Goal: an ionisation energy of 7.122 eV (tolerance 0.010 eV) for HfBrN (single layer), by adjusting the biaxial strain in its plane. Method: PBE0@PBE in GPAW 26.7.0. The geometries come from a prior relaxation with PBEsol. In this setup, runs are possible only at 0, +1, +2 and +3 %.

The first run, at +1 %, gave 7.188 eV. With the value too high and only one run done, I chose +3 % as a probe. It gave 7.339 eV. From a straight line through the last two runs I expected the target near +0.1 %. The run at 0 %, the nearest setting, gave 7.117 eV. The result lies within the tolerance of the target, so no further runs are needed.